### Searching lead-doped crystals for a given substitution energy

In this exercise I search 9 lead-doped crystals for a substitution energy of 2.63 eV, within 0.10 eV, calculating one candidate at a time with MACE-MPA-0 in MACE.

Before starting, I list the distance to the site's neighbours of the candidates, which earlier calculations have already provided.

```
candidate    crystal structure                             defect  mean distance to neighbours (Å)
ZrSe                 NiAs type         Pb-doped, cell of 36 atoms                             2.93
Al2Ga3Sb5                  R3m         Pb-doped, cell of 30 atoms                             2.92
Cu6As2P3Br3                 R3         Pb-doped, cell of 28 atoms                             3.12
AlGaSbAs                   R3m         Pb-doped, cell of 28 atoms                             2.84
Al3Pt2                   P-3m1         Pb-doped, cell of 45 atoms                             2.95
SrTiO3        cubic perovskite         Pb-doped, cell of 35 atoms                             2.81
Al2GaInSb4                  Cm         Pb-doped, cell of 32 atoms                             2.93
AlGa3O6                     R3         Pb-doped, cell of 40 atoms                             2.19
Sc4Se3S3                     –  Pb-doped, sheet, cell of 20 atoms                             2.92
```

Earlier results for lead-doped crystals show that those with a larger distance to the site's neighbours mostly have a lower substitution energy. I use this to choose the next candidate. My first calculation is for Pb-doped Sc4Se3S3, which gives 3.51 eV. This is too high, so I take a crystal with a larger distance to the site's neighbours next: Pb-doped Al3Pt2, whose distance to the site's neighbours is 2.95 Å. It gives 2.58 eV. This is the crystal I was after, which ends the search.